The aim here is to find the biaxial strain in the (001) plane at which the density of B2AsN (P-4m2) reaches 4.892 g/cm³, within 0.007 g/cm³. The calculations use LDA in VASP 6.6.1. The settings available for the runs were 0, +0.5, +1 and +1.5 %, and no others.

The search begins at +1.5 %, with a result of 4.841 g/cm³. The value so far is too low. Since stretching a crystal usually lowers its density, the next setting should lie on the side that corrects this, so we try +0.5 %, which gives 4.914 g/cm³.

A linear estimate from the last two runs puts the target near +0.80 %, so we run at +1 %, the closest setting available, and get 4.878 g/cm³. Neither +0.5 % nor +1 % brings the result within the tolerance, although the target of 4.892 g/cm³ lies between the two, and no setting sits between them. The best we can do is +1 %, which gives 4.878 g/cm³. Drawing a straight line between the two results, the target would be reached at about +0.81 %.